## Crystals that contain tellurium: search for a given Young's modulus

To find which of 11 crystals that contain tellurium reaches a Young's modulus of 68.82 GPa within 1.00 GPa, we ran PET-OMat-S+D3(BJ) calculations in UPET, one candidate at a time.

The volume per atom of each candidate was already known from earlier calculations and is listed below.

| candidate | structure | volume per atom (Å³) |
|---|---|---|
| BiSbTe3 | Cm | 33.0 |
| In8TeSe6S | R3m | 29.7 |
| Zn4TeSe2S | Pm | 23.1 |
| Sc2BiSbTe2Se4 | Cm | 26.5 |
| Mg3Te2Se | P3m1 | 30.5 |
| Bi3TeSe2 | P-3m1 | 30.7 |
| MnBiSbTe4 | R3m | 30.0 |
| Hg4TeSe3 | P-43m | 30.9 |
| Cd2TeS | I-42d | 29.6 |
| InTe | C2/m | 30.5 |
| Zn5Te3Se2 | I-4m2 | 25.9 |

We used a trend from earlier results for crystals that contain tellurium: those with a larger volume per atom mostly have a lower Young's modulus.

First calculated was BiSbTe3, with a Young's modulus of 43.36 GPa.

The result fell short of the target, so we went to Sc2BiSbTe2Se4, whose volume per atom of 26.5 Å³ is smaller. It gave 61.04 GPa.

The last two results, on a straight line, pointed to a volume per atom of about 23.6 Å³. Among those left, Zn4TeSe2S (23.1 Å³) was nearest. Its result was 68.35 GPa.

This crystal met 68.82 GPa, which ended the search after three runs.